I searched 15 crystals that contain bromine for a band gap of 1.82 eV, allowing 0.20 eV either way, calculating one candidate at a time with PBE in Elk 10.4.9. I took the crystal structures as relaxed with PBEsol and did not relax them again.

I already had the mean atomic mass of each candidate. The list follows.

| candidate | mean atomic mass (u) |
|---|---|
| InSnBr3 (Pnma) | 95 |
| RbBr (rock salt) | 83 |
| KAgBr2 (P-3m1) | 77 |
| K2BrCl (P4/mmm) | 48 |
| CsGeBr3 (R3m) | 89 |
| Sr2BrN (R-3m) | 67 |
| SrBrF (P6_3/mmc) | 62 |
| Cs2HfTiBr6 (P-3m1) | 97 |
| Li2BrCl (P3m1) | 32 |
| CsBrF (I4/mmm) | 77 |
| CsCdI2Br (Pmmm) | 116 |
| K2BrCl (R-3m) | 48 |
| Cd2AsBr (P3m1) | 95 |
| LiBr (CsCl type) | 43 |
| CuBr (zinc blende) | 72 |

For crystals that contain bromine, the earlier data suggest a pattern: the mean atomic mass and the band gap mostly move in opposite directions. So when I needed a smaller band gap, I looked at candidates with a higher mean atomic mass.

I calculated K2BrCl (P4/mmm) first. The result was 4.81 eV. Too high. I picked RbBr next, with a higher mean atomic mass of 83 u, and obtained 4.37 eV. The value lies above the target, so I went on to CsCdI2Br, whose mean atomic mass is higher (116 u). It gave 1.41 eV. The value lies below the target, so I went on to Cs2HfTiBr6, whose mean atomic mass is lower (97 u). It gave 0.00 eV. The result for Cs2HfTiBr6 moved away from the target, against the rule of thumb, so the mean atomic mass is not all that counts here. I carried on with the search regardless. Since the result was too low, the next candidate needed a lower mean atomic mass. I chose InSnBr3, with 95 u, and got 1.80 eV. With this result within the tolerance, the search is over after five runs, and this is the crystal I was after.